Strain along [010] under uniaxial stress needed for a target density in SrHgPBr (Pmm2)

Goal: find the strain along [010] under uniaxial stress at which SrHgPBr (Pmm2) has a density of 5.348 g/cm³, within 0.009 g/cm³. We use MACE-MPA-0+D3(BJ) calculations in MACE 0.3.16. The data set covers -2, -1, 0, +1 and +2 % and no other settings.

First run: at -2 %, 5.532 g/cm³. So far the result is too high. We know that stretching a crystal usually lowers its density. This points to -1 %, which gives 5.472 g/cm³. A linear estimate places the target at about +1.1 %. So the next run is at +1 %, which gives 5.384 g/cm³. By a straight line through the last two points, the target lies at about +1.8 %. Nearest setting: +2 %. Result: 5.345 g/cm³. That is within the tolerance. In total the search took four runs.